**Crystals with the rock-salt structure: selection by Debye temperature**

The aim was to find which of 17 crystals with the rock-salt structure had a Debye temperature of 506.50 K, within 20.00 K. The Debye temperature was calculated with r2SCAN in GPAW for one candidate at a time. The following table records the mean nearest-neighbour distance of the candidates, taken from calculations made earlier.

```
candidate  mean nearest-neighbour distance (Å)
TaB                                       2.29
ZnS                                       2.53
PtS                                       2.51
AlN                                       2.02
BaTe                                      3.54
YSb                                       3.10
LaBi                                      3.33
BaO                                       2.79
ScBi                                      3.01
InAs                                      2.84
GeC                                       2.17
NiO                                       2.10
InC                                       2.39
LaSe                                      3.05
TaC                                       2.23
LaTe                                      3.24
SnBi                                      3.15
```

Among crystals with the rock-salt structure, a larger mean nearest-neighbour distance had been found mostly to go with a lower Debye temperature in earlier results. The search made use of this trend.

The first calculation, for NiO, yielded 603.07 K. The value lay above the target, so the search moved to a larger mean nearest-neighbour distance. For TaB, with 2.29 Å, the calculation gave 511.30 K. This crystal satisfied the requirement of 506.50 K, and the search closed after two runs.